**Films with (100) faces that contain phosphorus: selection of a crystal with a given ionisation energy**

A crystal with an ionisation energy of 4.83 eV, within a tolerance of 0.03 eV, is sought among 14 films with (100) faces that contain phosphorus. Calculations are performed one crystal at a time, with PBE in VASP. The mean nearest-neighbour distance of each candidate is known from earlier calculations and is listed below.

```
candidate         crystal structure                    film  mean nearest-neighbour distance (Å)
GaInP2(100)                  Pmn2_1                   8.1 Å                                2.401
Al3Sb2P(100)                  I-4m2                  10.6 Å                                2.526
GaAlP2(100)                   P-4m2                   9.7 Å                                2.359
Al4GaP5(100)                    I-4                   8.7 Å                                2.328
AlGa4P5(100)                    I-4                   8.7 Å                                2.383
Al5As4P(100)                   Imm2                   8.0 Å                                2.417
Al6Sb2AsP3(100)                  C2                  12.3 Å                                2.435
Na3PSe4(100)                P-42_1c                  11.1 Å                                2.515
Al5P4N(100)                    Imm2                   5.6 Å                                2.162
Ga3In2P5(100)                  Imm2                   4.0 Å                                2.358
KLi2PS4(100)                  I-42m                  13.0 Å                                2.304
Al5As2P3(100)                     –  8 Å, As at the surface                                2.371
Al2Ga3As3P2(100)               Imm2                   4.0 Å                                2.353
Al4GaAs2P3(100)                Imm2                   5.9 Å                                2.382
```

Earlier results for films with (100) faces that contain phosphorus show that those with a larger mean nearest-neighbour distance mostly have a lower ionisation energy. This is used to guide the choice of candidates.

KLi2PS4(100) was calculated first and yielded 5.83 eV. Since the value was above the target, Al3Sb2P(100) was tried next, with a larger mean nearest-neighbour distance of 2.526 Å. The result was 4.81 eV. With this result inside the tolerance, the search among the crystals was concluded after two runs.